Candidates: 11 crystals that contain phosphorus. The estimated Vickers hardness of each is calculated in turn with PBEsol in VASP until one reaches 10.92 GPa within 0.30 GPa.

Known volumes per atom of the candidates, from earlier calculations, are as follows.

| candidate | structure | volume per atom (Å³) |
|---|---|---|
| InB2P3 | I-4m2 | 15.308 |
| In4SbAsP2 | Pmm2 | 28.253 |
| Al3SbAsP | C222_1 | 23.997 |
| Al3In2As3P2 | Imm2 | 23.807 |
| AlIn2As2P | Cm | 25.345 |
| AlIn3SbAsP2 | Cm | 26.822 |
| Ga4SbAsP2 | P-42m | 22.684 |
| In2BAsP2 | I-4m2 | 20.831 |
| BPC2 | Pmm2 | 8.231 |
| Al3AsP2 | Cc | 21.243 |
| Ga5InP6 | P3m1 | 20.922 |

For crystals that contain phosphorus, earlier results show that those with a larger volume per atom mostly have a lower estimated Vickers hardness. The next candidate is chosen on this basis.

Ga5InP6 is calculated first. Its estimated Vickers hardness is 7.18 GPa.

Since the value falls short of the target, In2BAsP2 is chosen next for its smaller volume per atom of 20.831 Å³. Result: 4.88 GPa.

The rule of thumb fails for In2BAsP2, whose result moved away from the target. The volume per atom is not the sole influence. Further candidates follow. Since the value falls short of the target, InB2P3 is chosen next for its smaller volume per atom of 15.308 Å³. Result: 10.86 GPa.

With 10.86 GPa, InB2P3 meets the target of 10.92 GPa.